**Dependence of the density of HfSi (NiAs type) on the pressure**

For HfSi (NiAs type), the pressure is varied until the calculated density equals 8.973 g/cm³ within 0.020 g/cm³. All runs use PBE in VASP. Calculations are available only at the settings 0, 1.5, 3, 4.5 and 6 GPa.

At 0 GPa, the first calculation yields 8.531 g/cm³. At this stage the value was too low. It is known that pressure raises the density. The search therefore turned to 3 GPa, and the result was 8.756 g/cm³. A linear estimate from the last two results places the target near 5.9 GPa. The closest setting that can be used is 6 GPa, and it yields 8.968 g/cm³. The target is met at 6 GPa, where the calculation gives 8.968 g/cm³. This took three runs.